**A crystal with a given maximum zone-centre phonon frequency without LO shift among crystals of space group P4/mmm**

Among 10 crystals of space group P4/mmm, one with a maximum zone-centre phonon frequency without LO shift of 115 cm⁻¹ (tolerance 20 cm⁻¹) is sought. Each candidate is calculated in turn with PBE in VASP 6.6.1.

Bulk modulus for each candidate, from earlier calculations:

```
candidate	bulk modulus (GPa)
NiRuSi2	216.23
CaTiSO2	118.92
SrTiAl2O6	183.86
NaLaZr2O6	157.06
Ba2HfPbO6	128.90
SrHfAl2O6	193.98
TiVC2	275.46
MgSnTe2	42.89
SrZrAl2O6	191.83
CaCuO2	120.10
```

Among crystals of space group P4/mmm, a higher bulk modulus has mostly gone with a higher maximum zone-centre phonon frequency without LO shift in earlier results, and the choice follows this.

SrHfAl2O6 comes first and yields 834 cm⁻¹.

Too high, hence MgSnTe2, with bulk modulus 42.89 GPa, which is lower. It gives 106 cm⁻¹.

This is the crystal sought. The search took two runs.